This search concerned the biaxial strain in the (0001) plane needed for ScInN2 (R-3m) to reach a volume per atom of 11.25 Å³, within 0.03 Å³. The volume per atom was calculated with PBEsol, using VASP. Runs could be performed only at -3.6, -2.4, -1.2 and 0 %.

A first run was made at 0 % and gave 11.88 Å³.

The value so far was too high. Since stretching a crystal usually gives it more volume, the next run used −1.2 %, which gave 11.68 Å³.

A straight line through the last two runs reached the target at about −3.8 %. The nearest available setting was −3.6 %, which gave 11.27 Å³.

Since this fell within the tolerance, the search stopped after three runs.